The candidates are 12 crystals that contain iron. The goal is a density of 8.10 g/cm³, within 0.10 g/cm³. We calculate the density of one candidate after another, with PBEsol in Quantum ESPRESSO.

Known values of the mean atomic mass for all candidates:

| candidate | structure | mean atomic mass (u) |
|---|---|---|
| FeSbO2F2 | C2/c | 41 |
| Fe2PdPt | Pmmm | 103 |
| FeCo2NiB4 | Pm | 34 |
| FeNi | P4/mmm | 57 |
| NbFe3 | Fm-3m | 65 |
| CaLa2FeO6 | R-3 | 47 |
| Fe2AsBr | P-6m2 | 67 |
| GaFe3N | Pm-3m | 50 |
| MnFeCoSn | F-43m | 72 |
| Fe2CoNi | R-3m | 57 |
| Fe3NiO | Pm-3m | 48 |
| ZrFe2 | cubic Laves | 68 |

For crystals that contain iron, those with a higher mean atomic mass mostly have a higher density. This guides the choice.

The calculation for Fe2AsBr comes first. It gives a density of 6.67 g/cm³.

Below the target. The next candidate, MnFeCoSn, has a higher mean atomic mass of 72 u. It gives 9.42 g/cm³.

A linear estimate from the last two results gives a mean atomic mass of about 70 u. The closest remaining candidate is ZrFe2 (68 u). Its result is 8.10 g/cm³.

The result meets 8.10 g/cm³. This is the crystal we sought, found after three runs.